I search for the biaxial strain in its plane that brings the maximum zone-centre phonon frequency without LO shift of Sb2Te2S (single layer) to 232.4 cm⁻¹ ± 0.7 cm⁻¹, calculating with SevenNet-l3i5 in SevenNet 0.13.0. I can run calculations only at the following settings: 0, +0.75, +1.5 and +2.25 %.

I start at 0 % and obtain 241.6 cm⁻¹.

My first run used the setting at one end of the range, and its result came out too high. That leaves only settings on one side, so I ran +0.75 % next, which gives 237.2 cm⁻¹.

A linear estimate from the two latest runs gives about +1.57 %. The closest setting I can use is +1.5 %. It gives 232.7 cm⁻¹.

It matches the target of 232.4 cm⁻¹ within the tolerance. Search complete.